We seek a crystal with a degree of spin polarisation near the Fermi level of 58.7 %, within 3.0 %, among 12 crystals of two elements. Each candidate is calculated in turn with PBE, using CP2K. For each candidate, earlier calculations provide the volume per atom. They are summarised below.

```
candidate,structure,volume per atom (Å³)
MnS,rock salt,17.106
TiSn,P-3m1,24.691
CoPd,R-3m,13.523
FeAg,P4/mmm,15.210
VO2,I4_1/amd,11.069
CuRh,WC type,13.466
Ni2H,R-3m,7.938
ZrCu,CsCl type,17.542
FeNi2,Cmmm,11.351
InFe3,Cu3Au type,13.967
MnNi,P4/mmm,12.365
CoO,rock salt,9.665
```

Among crystals of two elements, a larger volume per atom mostly goes with a smaller value of the degree of spin polarisation near the Fermi level, according to earlier results. The search uses this relation.

The calculation begins with InFe3 and yields 50.9 %. Since the result is too low, a candidate with a smaller volume per atom is chosen. MnNi has a volume per atom of 12.365 Å³ and gives 53.2 %. A linear estimate from the last two results places the target near a volume per atom of 8.534 Å³. The closest remaining candidate is Ni2H, at 7.938 Å³. Its result is 59.6 %. With this result the sought crystal is found. The search is complete.